You vary the share of Te replaced by Se for CdTe (zinc blende) until its transverse speed of sound comes to 1.36 km/s within 0.06 km/s. The calculations run in UPET 0.3.1 with PET-MAD-S 1.6. Only the settings 0, 25, 50, 75 and 100 % are available for runs.

The first run, at 75 %, gives 1.60 km/s.

That is too high, and one run does not show which way to go, so the second run uses 25 %. It gives 1.55 km/s.

Still short of the target, you push on to 0 %. The result is 1.25 km/s.

None of the available settings works. The results for 0 % and 25 % enclose the target of 1.36 km/s, and both lie outside the tolerance. Of the two, 0 % comes closest with 1.25 km/s. A linear estimate places the target at about 9 %.